At which pressure does BaHfO2F2 (R3m) have a lattice parameter c of 20.360 Å, to within 0.010 Å? We address this with PBE calculations in ABINIT. The set of possible settings was limited to 0, 1.5, 3 and 4.5 GPa.

The starting point is 0 GPa. It gives 20.519 Å.

The value obtained so far is too high. Since pressure usually shortens the lattice parameters, the search moves to 3 GPa. This run gives 20.357 Å.

This value meets the target of 20.360 Å within the tolerance. The search is complete.